Using PET-OMAD-S in UPET, we look for the strain along [010] under uniaxial stress at which the volume per atom of TiSi2GeN4O2 (P1) equals 13.480 Å³ to within 0.008 Å³. Keep in mind that calculations are available only at -1, 0, +1 and +2 %, so the answer has to be one of these settings.

We start at +1 % and obtain 13.531 Å³.

So far the result is too high. Recall that stretching a crystal usually gives it more volume. Following that, we try -1 % next and obtain 13.429 Å³.

The linear estimate through the last two runs is about 0.0 %. At 0 %, the nearest setting available, the result is 13.485 Å³.

The target is met within the tolerance, and the search is complete.